This search looks among 12 crystals that contain tantalum for a mean nearest-neighbour distance of 2.69 Å within 0.02 Å. Candidates are taken one by one, and each is calculated with rev-vdW-DF2 in VASP 6.6.1. We already have the mean atomic mass for each crystal, as follows.

```
candidate    structure  mean atomic mass (u)
TaWTe3Se          P3m1                   138
TaPb2AsO6         Pmm2                    77
TaPtTe2Se2        P2/m                   132
YTaSe4           P-6m2                    98
TiTaSe4          P-3m1                    91
Ta2GaC             R3m                   111
TaMo3Se8         P-6m2                    92
TaMo2Te4Se2       P3m1                   116
TaNbW2S8         P-6m2                    75
TaSn3SeS7         P3m1                    70
TaFeS4           P-6m2                    61
TiTaMo2Te8        Pmm2                   120
```

We can use a trend from earlier results for crystals that contain tantalum: those with a higher mean atomic mass mostly show a larger mean nearest-neighbour distance.

TaMo3Se8 is the first candidate. Its result is 2.56 Å. Because the last result is too low, the next choice is TaMo2Te4Se2, a crystal with a higher mean atomic mass (116 u). It gives 2.69 Å. This matches the target of 2.69 Å within the tolerance, so this crystal is the one we were looking for, found after two runs.